Which of 9 crystals of space group P321 that contain nitrogen had a shear modulus of 163 GPa, within 2 GPa? We calculated one candidate after another with MACE-MPA-0 in MACE 0.3.16. From earlier calculations, the candidates had the following values of mean nearest-neighbour distance:

| candidate | mean nearest-neighbour distance (Å) |
|---|---|
| NbMoN2 | 2.0381 |
| Co3Ni3N2 | 1.8585 |
| Ta5V5N12 | 2.0476 |
| Ta5Nb5N12 | 2.1359 |
| NbVN2 | 2.0022 |
| TaNbN2 | 2.0690 |
| Ta5W5N12 | 2.0830 |
| Ta5Cr5N12 | 2.0500 |
| TiNbN2 | 2.0458 |

We relied on a trend seen earlier for crystals of space group P321 that contain nitrogen, where those with a larger mean nearest-neighbour distance mostly also had a higher shear modulus.

For the first candidate, Ta5Cr5N12, the shear modulus came out as 67 GPa. The result was below the target, so Ta5W5N12 came next, at a larger mean nearest-neighbour distance of 2.0830 Å. It gave 100 GPa. Too low: the next choice was Ta5Nb5N12, whose mean nearest-neighbour distance was larger at 2.1359 Å. The result was 164 GPa. This was the crystal the search had been looking for, found after three runs.